## Selecting one of the crystals of space group C2/m that contain oxygen by minimum direct gap

The aim is to find which of 8 crystals of space group C2/m that contain oxygen has a minimum direct gap of 0.60 eV, to within 0.10 eV. The minimum direct gap is calculated for one candidate at a time with LDA in ABINIT. Structural relaxation was carried out separately, with PBE, before the present calculations were run.

The mean atomic mass is already known for every candidate and is listed below.

```
candidate  mean atomic mass (u)
TiO2                       26.6
In2O3                      55.5
Li2CoRhO4                  30.0
ZrTiO4                     33.8
Al2O3                      20.4
Ga2O3                      37.5
Sc2O3                      27.6
Sr2HfPbO6                  65.7
```

For crystals of space group C2/m that contain oxygen, previous results indicate that the minimum direct gap is mostly smaller where the mean atomic mass is higher, and the search makes use of this.

The first candidate is Ga2O3, whose minimum direct gap comes out at 1.92 eV.

This is too high, so a crystal with a higher mean atomic mass comes next: In2O3, whose mean atomic mass is 55.5 u. It gives 0.65 eV.

This is the crystal that was sought, and the search ends here.